For AlW2N3 (Immm), we look for the pressure at which the volume per atom comes to 9.445 Å³, allowing 0.020 Å³ either way. We use PBE in CP2K 2026.2 for each calculation. One practical point before we go on: calculations can be done only at 0, 4, 8, 12 and 16 GPa.

For a start, we try 0 GPa, which gives 9.569 Å³. The current result is too high. We can use what we know, namely that pressure lowers the volume per atom, to pick 4 GPa as the next setting. It gives 9.453 Å³. This result is within the tolerance, and we are done after two runs.